Goal: the biaxial strain in the (0001) plane at which WMoSe2S2 (P3m1) has a minimum direct gap of 1.147 eV, within 0.010 eV. Calculations with PBE+D3(BJ) in VASP. The settings are limited to 0, +1, +2 and +3 %.

Start at +2 %, giving 1.243 eV.

Above target, direction unknown. Second run at +3 %: 1.153 eV.

The target of 1.147 eV is met within tolerance, so the search stops here.